## Biaxial strain in the (001) plane required for a target in-plane stress in WP2 (Cmc2_1)

For WP2 (Cmc2_1), the biaxial strain in the (001) plane giving an in-plane stress of −9.3 GPa, within 0.8 GPa, was sought. The runs used r2SCAN in the unnamed plane-wave code. Runs were available for -2, -1, +1 and +2 %, and only for these.

A first run was made at +1 %. It gave 4.1 GPa. The result up to this point was too high, and more stretching needs more tensile stress. The search accordingly moved to −1 %, where the value was −4.3 GPa. A straight line through the last two runs reached the target at about −2.2 %. The nearest available setting was −2 %, which gave −9.0 GPa. This was within the tolerance, and the search ended after three runs.

The runs described above are listed below in the order in which they were carried out.

| strain (%) | in-plane stress (GPa) |
|---|---|
| 1 | 4.1 |
| −1 | −4.3 |
| −2 | −9.0 |